Which of 14 crystals that contain phosphorus had a minimum direct gap of 1.705 eV, within 0.050 eV? The minimum direct gap was calculated for one candidate at a time with PBEsol in VASP 6.6.1.

Before the search, the mean atomic mass was on hand for all candidates:

```
candidate             mean atomic mass (u)
Al3BP4 (Amm2)                        26.96
Rb5PBr2 (P4/mmm)                     77.27
Al2GaP3 (I-4m2)                      36.10
Ga4As3P (R3m)                        66.83
AlGaSbP (Pm)                         62.36
ZnSiAsP (I2_12_12_1)                 49.84
Al3In2P5 (Imm2)                      46.55
AlGa2InP4 (P-42m)                    50.64
AlGa2InP4 (Pm)                       50.64
Y2AlGaP4 (Cm)                        49.80
Al2Ga2AsP3 (Amm2)                    45.16
Ga2In3As2P3 (Imm2)                   72.67
Li6AsPO8 (P23)                       17.22
Ag6AsPS8 (Pm)                        63.10
```

Previous calculations on crystals that contain phosphorus had shown a tendency for the minimum direct gap to be smaller when the mean atomic mass was higher. That tendency guided which candidate came next. Al3In2P5 was calculated first. Its minimum direct gap came to 1.529 eV. With the result too low, the next pick was Al2Ga2AsP3, whose mean atomic mass was lower at 45.16 u. It gave 1.317 eV. The value for Al2Ga2AsP3 ended up further from the target, so the mean atomic mass evidently did not settle everything. The search proceeded. Since the value was below the target, Al2GaP3 was tried next, with a lower mean atomic mass of 36.10 u. The result was 1.726 eV. That was close enough to 1.705 eV, so this crystal was the one the search had been looking for. It took three runs.